This section records a search for the strain along [110] under uniaxial stress at which the volume per atom of Al4CuRh (I422) equals 15.365 Å³ to within 0.010 Å³. All runs used MACE-MPA-0 in MACE. The answer has to come from runs at -2, -1, 0, +1 and +2 %, as I cannot run at any other setting.

At 0 %, the first run gives 15.236 Å³.

The current value is too low. From physics, stretching a crystal usually gives it more volume. The next setting is therefore +1 %, and there the value is 15.298 Å³.

A straight line through the two latest runs points to about +2.1 %. The nearest available setting is +2 %, where I obtained 15.362 Å³.

That result lies close enough to the target of 15.365 Å³, and the search stops after three runs.

The table below lists all runs described above, in the order in which I made them.

| strain (%) | volume per atom (Å³) |
|---|---|
| 0 | 15.236 |
| 1 | 15.298 |
| 2 | 15.362 |